The question is which share of Cd replaced by Mg brings the lattice parameter c of Cd4TeSeS2 (Pm) to 14.534 Å, within 0.010 Å. Calculations with PET-MAD-S 1.6+D3(BJ) in UPET answer it. The set of possible settings is limited to 0, 12.5, 50, 87.5 and 100 %.

At 50 %, the first result is 14.661 Å. The result lies above the target. With one point, the trend is unknown. The next run, at 87.5 %, gives 14.533 Å. This is close enough to 14.534 Å. The search is complete.